**A crystal with a target formation energy among crystals that contain niobium**

Among 10 crystals that contain niobium, a crystal with a formation energy of -0.8175 eV/atom is sought, with a tolerance of 0.0700 eV/atom. Each candidate is calculated in turn, using r2SCAN in the unnamed plane-wave code. Earlier calculations give the mean nearest-neighbour distance of every candidate. These values are collected in the table below.

```
candidate,structure,mean nearest-neighbour distance (Å)
Ti2NbN3,C2/m,2.12
SrNb2PbO6,I-42m,2.16
Ti2Ta3NbN6,P-6m2,2.17
HfTa2NbC4,C2/m,2.23
Nb4AlSiN2,P-6m2,2.34
HfNbC,Cm,2.21
Nb5Cr4W,P4/mmm,2.69
HfNbVN3,I4mm,2.11
Ti6NbCu4Mo,Pmmm,2.67
Zr5Nb2N7,C2/m,2.23
```

For crystals that contain niobium, earlier results link mean nearest-neighbour distance and formation energy. Those with a larger mean nearest-neighbour distance mostly have a higher formation energy. This relation guides the choice. The first calculation is for Nb5Cr4W. It yields a formation energy of 0.1528 eV/atom. Since the result lies above the target, a crystal with a smaller mean nearest-neighbour distance is taken next: Nb4AlSiN2, at 2.34 Å, which gives -0.7791 eV/atom. This value is within the tolerance. The search thus ends after two runs with this crystal.